We look for the thickness of a film with (110) faces at which the surface energy of CoNi (P4/mmm) reaches 2.04 J/m², within 0.01 J/m², using SevenNet-0 in SevenNet. Runs can only be done at 5.1, 6.9, 8.6 and 10.3 Å.

Starting at 6.9 Å, the calculation yields 2.08 J/m².

This lies above the target. A second run at 8.6 Å sets the direction and gives 2.06 J/m².

Still short of the target, though in the right direction, we continue to 10.3 Å and get 2.04 J/m².

This lies within the tolerance of the target, so the search ends after three runs.

The runs described above are listed below in the order they were made.

\begin{tabular}{lr}
\hline
thickness (Å) & surface energy (J/m²) \\
\hline
6.9 & 2.08 \\
8.6 & 2.06 \\
10.3 & 2.04 \\
\hline
\end{tabular}